The density of LaMnSi2 (Cmcm) depends on the biaxial strain in the (100) plane. We seek the setting that gives 5.854 g/cm³, within 0.010 g/cm³, using calculations with PBEsol in VASP. The search is restricted to the settings at which runs can be performed, namely -3, -2, -1 and 0 %.

At -2 %, the initial run gives 5.913 g/cm³. As the value found so far is too high and stretching a crystal usually lowers its density, the search continues with -1 %. The result at this setting is 5.847 g/cm³. The result is within the tolerance, so the target of 5.854 g/cm³ is met and no further runs are needed. Interpolated between the runs, the setting for exactly 5.854 g/cm³ is about -1.11 %.